At which biaxial strain in the (001) plane does the volume per atom of Ba2CaB2O6 (C2/m) come to 13.46 Å³, within 0.02 Å³? Calculations with PBEsol, run in VASP, are used to answer this. Runs are restricted to the settings -3, -2, -1 and 0 %.

The search begins at 0 %, which gives 13.71 Å³. So far the result is too high. It is known that stretching a crystal usually gives it more volume. The next setting was therefore −2 %, which gave 13.47 Å³. The target of 13.46 Å³ is met within the tolerance. The search is complete after two runs.